The effective electron mass of BaSrTi2O6 (Imm2) is to reach 0.987 mₑ, within 0.010 mₑ, by a suitable choice of biaxial strain in the (010) plane. Calculations with PBE in VASP 6.6.1 find it. We may compute the crystal at 0, +1.2, +2.4 and +3.6 % and at no other setting.

We begin at 0 % and obtain 0.769 mₑ.

The first run, at an end of the range, falls short, so the remaining candidates all lie on one side of it. The next, +1.2 %, yields 0.824 mₑ.

Not far enough yet. The next run, further along at +3.6 %, gives 0.989 mₑ.

This is within the tolerance, and the search stops here, after three runs.

Exactly 0.987 mₑ would lie at about +3.57 %, by interpolation between the runs.